We determine, with PBE in Quantum ESPRESSO 7.5, the pressure at which In3CuAg2Au9 (P3m1) attains a mean nearest-neighbour distance of 2.72 Å to within 0.01 Å. The accessible settings are restricted to 0, 2, 4, 6 and 8 GPa.

We begin at 6 GPa and obtain 2.69 Å. With the value too low, the next step follows from physics: pressure usually brings the atoms closer together. Hence 4 GPa, giving 2.70 Å. Linear estimation puts the target at about 0.0 GPa. The nearest setting available is 0 GPa, giving 2.74 Å. From a straight line through the last two points, the target lies near 2.0 GPa. The run at 2 GPa, closest to it, yields 2.72 Å. This is within tolerance, and the search ends.